### Worked problem: a target formation energy among crystals that contain bismuth

From 9 crystals that contain bismuth, find one with a formation energy of −2.416 eV/atom, to within 0.100 eV/atom. Candidates are calculated singly with PBEsol in VASP. From earlier calculations, the candidates have the volumes per atom shown in the table.

| candidate | volume per atom (Å³) |
|---|---|
| Hg2BiI (P3m1) | 33.70 |
| LaSc2BiO6 (R3) | 13.37 |
| Ba2Ca2BiSbS (I4mm) | 34.66 |
| LaAl2BiO6 (I-42m) | 10.73 |
| Cd2Ge2Bi2AsP (C2) | 28.29 |
| V3BiSb (R-3m) | 17.68 |
| TaNb3Bi4 (Pmm2) | 22.37 |
| AgBiO2 (P6_3/mmc) | 18.14 |
| Zr2AlRh4Bi (R-3m) | 16.75 |

To choose the next candidate, use the trend seen earlier for crystals that contain bismuth: those with a larger volume per atom mostly have a higher formation energy. The search begins with V3BiSb, which gives −0.010 eV/atom. That is too high, so a crystal with a smaller volume per atom comes next: LaSc2BiO6, with a volume per atom of 13.37 Å³. It gives −3.035 eV/atom. The straight line through the last two points meets the target at a volume per atom near 14.25 Å³. The candidate closest to this is Zr2AlRh4Bi (16.75 Å³): −0.740 eV/atom. Result: no crystal found. From the results so far and the rule that guided the search, the wanted crystal should have a volume per atom between 13.37 Å³ and 16.75 Å³, yet none of the untried candidates falls in that range. The closest result was that of LaSc2BiO6, with −3.035 eV/atom.